This search covers 13 films that contain scandium and targets a minimum direct gap of 1.0 eV within 0.1 eV. The minimum direct gap is calculated for each candidate in turn, with PBEsol in the unnamed code.

We start from the mean nearest-neighbour distance of the candidates, as found in earlier calculations.

```
candidate	crystal structure	film	mean nearest-neighbour distance (Å)
Sc2AlCu3O6(11-20)	–	10 Å, Al at the surface	1.856
ScGe2SbTe5(010)	Cm	5.9 Å	2.748
ScAlGaN3(11-20)	P3m1	9.7 Å	1.906
ScZnInO4(11-20)	R3m	5.1 Å	1.959
YSc3InN5(110)	I4mm	9.2 Å	2.203
ScN(110)	zinc blende	8.6 Å	2.041
ScInO3(11-20)	R3c	10.8 Å	2.045
Sc2AlInN4(11-20)	R-3m	6.3 Å	2.030
CuScO2(11-20)	P6_3/mmc	4.8 Å	1.865
ScAlN2(110)	P4/mmm	17.2 Å	2.098
Y2ScGaN4(010)	Cm	6.5 Å	2.012
ScZnAlO4(11-20)	R3m	4.8 Å	1.867
Sc4AlGaN6(010)	C2/m	13.8 Å	2.096
```

Since earlier results for films that contain scandium mostly pair a larger mean nearest-neighbour distance with a smaller minimum direct gap, we choose candidates accordingly.

Our first calculation, for YSc3InN5(110), yields 0.7 eV. The result is below the target. Next is ScAlN2(110), with a smaller mean nearest-neighbour distance of 2.098 Å, giving 1.0 eV. This crystal is the one we were looking for, and the search ends here after two runs.